Using VASP with PBE0, we search for the pressure that gives TiSi2GeO8 (P-1) a minimum direct gap of 4.356 eV, accepting any result within 0.004 eV of this value. As a preliminary step, the crystal structures had been relaxed with r2SCAN, and these structures were then used unchanged. Only the settings 0, 4, 8, 12 and 16 GPa are admissible in the runs, which means that the search proceeds over these values alone.

The first run, at 0 GPa, gives 4.267 eV. The extreme setting used in the first run produced a value that was too low, which leaves only one side of the range open. The run with 8 GPa follows and gives 4.306 eV. A straight line through the last two runs reaches the target at about 18.3 GPa. The nearest available setting is 16 GPa, and there the calculation gives 4.354 eV. With this value inside the tolerance, the search is complete after three runs.